**Matching a target formation energy within a set of crystals that contain lanthanum**

The target is a formation energy of -0.5442 eV/atom ± 0.1000 eV/atom. Among 9 crystals that contain lanthanum, candidates are calculated one by one using r2SCAN (GPAW).

The volume per atom of the candidates, known from previous calculations, is listed below.

```
candidate                  volume per atom (Å³)
LaCeCd3Pb3 (P-4m2)                        27.03
KLaTa2O6 (Fm-3m)                          12.99
LaAlO3 (cubic perovskite)                 10.92
LaPt2B2C (I4/mmm)                         13.54
LaPd5 (P6/mmm)                            18.54
LaY2AlO6 (Cmc2_1)                         13.84
LaYAl2O6 (I-42m)                          10.56
LaRh2B2C (I4/mmm)                         13.04
LaTiSO2 (P4/mmm)                          15.21
```

For crystals that contain lanthanum, a higher formation energy is mostly found together with a larger volume per atom, according to earlier results. Candidates are chosen accordingly. The first candidate, LaRh2B2C, gives a formation energy of -0.6766 eV/atom. The result is too low. Next is a crystal with a larger volume per atom: LaPt2B2C, with 13.54 Å³. It gives -0.7282 eV/atom. The rule of thumb fails for LaPt2B2C, showing that volume per atom is an incomplete guide. Further candidates are evaluated. To raise the result, I turned to LaY2AlO6, which has a larger volume per atom of 13.84 Å³. Its result is -3.6967 eV/atom. LaY2AlO6 departs from the assumed trend, so factors other than volume per atom also contribute. The search continues. A value below the target calls for a larger volume per atom. The choice is LaPd5, whose volume per atom is 18.54 Å³, and its result is -0.6031 eV/atom. As this result lies within tolerance of the target value, this crystal is the one sought.